Target: a mean nearest-neighbour distance of 2.311 Å for CoNi3SiGe (P3m1), within 0.001 Å. Calculations with PBEsol in VASP search over pressure. Available settings for runs: 0, 3, 6 and 9 GPa, and none in between.

Run one: 0 GPa, with 2.320 Å. It is known that pressure usually brings the atoms closer together. With the current value too high, the next setting is 6 GPa, giving 2.302 Å. A linear estimate from the last two runs puts the target near 3.0 GPa. The closest setting, 3 GPa, yields 2.311 Å. That meets the target of 2.311 Å within tolerance. The search stops here, after three runs.